At which biaxial strain in the (110) plane does the density of Na2S (antifluorite) reach 1.93 g/cm³? We allow a tolerance of 0.01 g/cm³ and find the answer with PBEsol calculations in Quantum ESPRESSO 7.5. Only the following settings are open to us for calculations: -3, -1.5, 0, +1.5 and +3 %. Any answer must come from one of these.

We begin at 0 %. This first run gives 1.89 g/cm³.

At this point the result is too low. Here a basic fact helps us: stretching a crystal usually lowers its density. Following it, we choose −1.5 % for the next run and obtain 1.93 g/cm³.

This is within the tolerance, so we stop. In total the search needed two runs.